**Locating a wanted Debye temperature among crystals of two elements**

To find a Debye temperature of 659 K, within 40 K, among 14 crystals of two elements, we evaluate the candidates one at a time with PET-OMat-S+D3(BJ) in UPET 0.3.1. The following table reports the mean nearest-neighbour distance of each candidate as known from earlier calculations.

```
candidate    structure  mean nearest-neighbour distance (Å)
ScN           P6_3/mmc                                2.137
TiO2             Fd-3m                                1.817
CaTe2             Pa-3                                2.906
BaCl2            P-62m                                3.151
ZnSe          wurtzite                                2.451
BN            wurtzite                                1.558
TeSe11              C2                                2.455
AlP               R-3m                                2.294
AlN          NiAs type                                2.033
GaN        zinc blende                                1.956
SnO2              Pbcn                                2.054
InAs              Pa-3                                2.638
MgO          rock salt                                2.106
MgSe         rock salt                                2.712
```

Earlier results indicate that, within crystals of two elements, the Debye temperature is mostly lower where the mean nearest-neighbour distance is larger. This trend guides the selection.

For the first candidate, TeSe11, the calculation gives 186 K.

Since the value is too low, the search moves to AlN, whose mean nearest-neighbour distance is smaller at 2.033 Å. Its result is 1107 K.

From the last two results, a linear estimate places the target at a mean nearest-neighbour distance of about 2.238 Å. We choose AlP, whose mean nearest-neighbour distance of 2.294 Å is nearest, and obtain 514 K.

A linear estimate calls for a mean nearest-neighbour distance of about 2.230 Å. The nearest candidate still untried is ScN, at 2.137 Å, and its result is 633 K.

This crystal fits the target of 659 K, and the search concludes after four runs in total.